The task here is to find the strain along [11-20] under uniaxial stress that brings the minimum direct gap of Zn5SeS4 (R3m) to 1.44 eV, with a tolerance of 0.01 eV. The answer comes from calculations with PBE using VASP 6.6.1. Calculations are available only at the following settings: -2.25, -1.5, -0.75 and 0 %.

Our starting point is 0 %, which gives 1.48 eV. Since the first run already sat at one end of the range of settings and its value was too high, the remaining candidates all lie on one side of it. Of these, -0.75 % comes next, and it gives 1.44 eV. That is close enough to 1.44 eV, and the search stops after two runs.